This section follows a search for the pressure that gives WSe2 (P6_3/mmc) a minimum optical phonon frequency of 32.56 cm⁻¹, within 0.50 cm⁻¹, the minimum optical phonon frequency being calculated with PET-OMAD-S+D3(BJ) in UPET. At our disposal are runs at the settings 0, 1.5, 3 and 6 GPa and at no others, and it is within this set that the answer has to be found.

We begin at 6 GPa, where the calculation gives 40.13 cm⁻¹. The search began at an end of the available settings, where the result proved too high. With every remaining option on the opposite side, the natural next step was 3 GPa, and it produced 35.81 cm⁻¹.

Moving on in the same direction, as the last step did not go far enough, we reach 1.5 GPa, where the calculation gives 32.22 cm⁻¹. This meets the target 32.56 cm⁻¹ within the tolerance, which concludes the search after three runs. Interpolating between the runs, one would reach exactly 32.56 cm⁻¹ at about 1.64 GPa.